# The biaxial strain in the (0001) plane required for a chosen mean nearest-neighbour distance in ZnCdSeS (P3m1)

Question: at which biaxial strain in the (0001) plane does the mean nearest-neighbour distance of ZnCdSeS (P3m1) reach 2.500 Å, within 0.001 Å? We answer it with calculations using PET-OMat-S in UPET 0.3.1. The available settings are -1, 0, +1 and +2 %. There are no runs at any other setting.

The first calculation, at 0 %, yields 2.489 Å. The value so far is too low. Since stretching a crystal usually moves its atoms apart, the next setting to try is +2 %, on the side that this points to. It gives 2.506 Å. A straight line through the last two runs reaches the target at about +1.3 %. The nearest available setting is +1 %, which gives 2.500 Å. That is close enough to 2.500 Å, within the tolerance, so the search ends after three runs.